Target: a band gap of 4.04 eV ± 0.01 eV for KSrCO3F (P-6m2). Runs with PBE in VASP vary the biaxial strain in the (0001) plane until the target is met. Runs are possible only at -2, -1, 0, +1 and +2 %.

At 0 %, the first result is 4.08 eV. This exceeds the target, but one result cannot say which way to move. A second run at +2 % gives 3.99 eV.

The last two runs, joined by a straight line, point to about +0.9 %. The next run, at +1 %, the nearest available setting, gives 4.04 eV. This meets the target of 4.04 eV within the tolerance, and the search stops.